A crystal with a formation energy of −0.78 eV/atom (tolerance 0.10 eV/atom) is sought among 11 crystals of four elements. Each candidate is calculated in turn, using PBE in Quantum ESPRESSO.

Candidates and their mean atomic masses, known in advance:

```
candidate	structure	mean atomic mass (u)
HfGeN2O	Cc	59.0
Co2SeI2O	P4mm	77.8
Hf2VCN2	P3m1	74.7
SrZrAl2O6	I-42m	32.9
Ba3HfTi2O9	P4/mmm	55.3
YAl3Ga2N6	Pmm2	32.8
GaIn2BiSe6	R3	98.2
NiRuSiGe	P4mm	65.1
Ta3AlCN3	Pmm2	78.0
Y2ScInO6	R3	43.4
Zn3TeSeS	Imm2	72.5
```

Among crystals of four elements, earlier results indicate that a higher mean atomic mass mostly goes with a higher formation energy. The choice of candidates was guided by this. The search begins with GaIn2BiSe6, which gives −0.40 eV/atom. To bring the value down, Ta3AlCN3 is calculated (mean atomic mass 78.0 u, lower): −0.77 eV/atom. Ta3AlCN3 meets the target with −0.77 eV/atom, after two runs.